### Looking through crystals that contain copper for a given Young's modulus

Which of 11 crystals that contain copper has a Young's modulus of 129.95 GPa, within 5.00 GPa? To find out, the Young's modulus is calculated with PET-OMAD-S in UPET for one candidate at a time. We begin from the volume per atom of the candidates, taken from earlier calculations and given in the table that follows.

| candidate | structure | volume per atom (Å³) |
|---|---|---|
| VCu3S4 | I-42m | 17.21 |
| ScAlCu2 | Heusler | 14.37 |
| ZnCuAgSiS4 | I-4 | 18.82 |
| GaCuRu | I4mm | 12.86 |
| Al2NiCu | P4/mmm | 12.26 |
| ZnCuAgSnTe4 | Aem2 | 29.72 |
| Cu6AuPd | Fm-3m | 12.48 |
| CuBr | zinc blende | 21.80 |
| BaCuSF | P4/nmm | 18.35 |
| CuInS2 | R-3m | 22.42 |
| Cu5Pt | P2/m | 12.08 |

The search is guided by a trend seen in earlier results for crystals that contain copper, namely that those with a larger volume per atom mostly have a lower Young's modulus.

1. We begin with ScAlCu2, whose Young's modulus comes out at 118.80 GPa.
2. Since the value is too low, we choose GaCuRu, which has a smaller volume per atom of 12.86 Å³. The calculation yields 128.58 GPa.

With this value inside the tolerance, the search is complete after two runs, and this crystal is the one sought.